At which pressure does the volume per atom of Cs2AuPtO6 (Fm-3m) come to 15.425 Å³, within 0.200 Å³? We determine this with PET-OMat-S in UPET. Calculations are possible at 0, 5, 10, 15 and 20 GPa and at no intermediate or further settings.

At 0 GPa, the first run yields 15.843 Å³.

So far the result is too high, and pressure lowers the volume per atom. The search therefore continues with 5 GPa and obtains 14.755 Å³. The target of 15.425 Å³ lies between the results for 0 GPa and 5 GPa, two neighbouring settings, but neither result falls within the tolerance. The closer of the two is 0 GPa, with 15.843 Å³. A straight line between both results reaches the target at about 1.9 GPa.